## Si3SnO8 (C2/m): the strain along [010] under uniaxial stress for a given band gap

Wanted is the strain along [010] under uniaxial stress at which the band gap of Si3SnO8 (C2/m) comes to 3.263 eV, give or take 0.020 eV. The answer comes from calculations with LDA in VASP. The crystal structures used here were relaxed beforehand with PBE. Results can be obtained at -2, -1, 0, +1 and +2 % only.

The search begins at 0 %, which gives 3.045 eV.

This is below the target. To learn which way to go, a second run is made at +2 %. It gives 2.831 eV.

Joined by a straight line, the last two runs reach the target at about -2.0 %. So the next run is at -2 %, the nearest setting available. It gives 3.267 eV.

This matches the target of 3.263 eV within the tolerance. The search stops here.